## Finding the biaxial strain in the (0001) plane that gives TiSi7C8 (P3m1) a chosen mean nearest-neighbour distance

Here we search for one setting. What biaxial strain in the (0001) plane brings the mean nearest-neighbour distance of TiSi7C8 (P3m1) to 1.8504 Å? We accept any result within 0.0030 Å. The runs use UPET 0.3.1 with PET-OMat-S. Keep in mind that we cannot pick any setting we like. Runs exist for -4.5, -3, -1.5 and 0 % and nothing else.

The first run is at 0 %. It gives 1.9035 Å. So far the value is too high. Since stretching a crystal usually moves its atoms apart, the search moves to -1.5 %. That run gives 1.8871 Å. Fit a straight line to the last two points. The target falls at roughly -4.9 %. So we run at -4.5 %, the nearest setting. We get 1.8497 Å. That meets the tolerance. No further runs are needed.